Using tblite with GFN1-xTB, we search for the strain along [0001] under uniaxial stress at which the volume per atom of Al2GaInP4 (R3m) equals 22.807 Å³, allowing 0.020 Å³. Runs can be performed at -1.5, -0.75, 0, +0.75 and +1.5 %, but not at any intermediate setting.

At 0 %, the first result is 22.675 Å³.

The result so far is too low. Since stretching a crystal usually gives it more volume, we move to +0.75 %, which gives 22.765 Å³.

Not far enough yet. Continuing to +1.5 % gives 22.857 Å³.

The target of 22.807 Å³ lies between the results for +0.75 % and +1.5 %, which are neighbouring settings, but neither is within the tolerance. The closest is +0.75 %, with 22.765 Å³. A straight line between the two results reaches the target at about +1.09 %.